Among 8 crystals with the rock-salt structure that contain nitrogen, one is sought whose Debye temperature is 512.29 K within 20.00 K. Calculations with r2SCAN in the unnamed plane-wave code are run on one candidate after another.

The mean atomic mass of each candidate is known in advance and listed here.

```
candidate  mean atomic mass (u)
ScN                          29
LaN                          76
HfN                          96
VN                           32
ZrN                          53
GaN                          42
TiN                          31
InN                          64
```

Among crystals with the rock-salt structure that contain nitrogen, a higher mean atomic mass has mostly gone with a lower Debye temperature in earlier results. That guides the choice here.

For ZrN, the first candidate, the calculation gives 676.89 K. The result is too high. We move to InN, whose mean atomic mass is higher at 64 u, and get 511.62 K. That matches 512.29 K within the tolerance, so this is our crystal.